This record follows a search through 9 crystals of space group C2/m for a degree of spin polarisation near the Fermi level of 60 %, within 2 %. Each candidate is calculated in turn with optB86b-vdW, using VASP. All crystal structures were first relaxed with PBEsol, and the calculations were then done on those structures. The table below gives the mean atomic mass of every candidate, which is known beforehand.

```
candidate  mean atomic mass (u)
FeNi                       57.3
Mn3Ga2Fe3                  59.0
Nb3CrN4                    48.3
FePd                       81.1
Hf3CrN4                    80.4
ZrVCo4Si4                  49.0
Co4Pd3                     79.3
Mn2Fe2Co                   56.1
Ti3CrN4                    31.5
```

We rely on a trend seen in earlier results for crystals of space group C2/m. Those with a higher mean atomic mass mostly have a higher degree of spin polarisation near the Fermi level.

First we calculate ZrVCo4Si4, which gives 6 %. Too low. Moving to a higher mean atomic mass, the search takes FePd, at 81.1 u, which returns 60 %. The search therefore ends with this crystal.